Target maximum zone-centre phonon frequency without LO shift for SiGe (Pmma): search over the pressure

The aim is to find the pressure at which SiGe (Pmma) has a maximum zone-centre phonon frequency without LO shift of 494.8 cm⁻¹, to within 2.0 cm⁻¹. Calculations use SevenNet-l3i5 in SevenNet. The available settings are 0, 1.5, 3 and 6 GPa. No other settings can be run.

The search begins at 0 GPa, which gives 456.3 cm⁻¹.

The first run used a setting at one end of the range. Its result was too low. Only settings on one side remain, so the next run uses 1.5 GPa. It gives 466.5 cm⁻¹.

A straight line through the last two runs reaches the target at about 5.7 GPa. The nearest available setting is 6 GPa. It gives 494.1 cm⁻¹.

The target is met within the tolerance, and the search is complete.

All runs described above are listed here in order.

```
pressure (GPa)  max. phonon at Γ, no LO shift (cm⁻¹)
0                                              456.3
1.5                                            466.5
6                                              494.1
```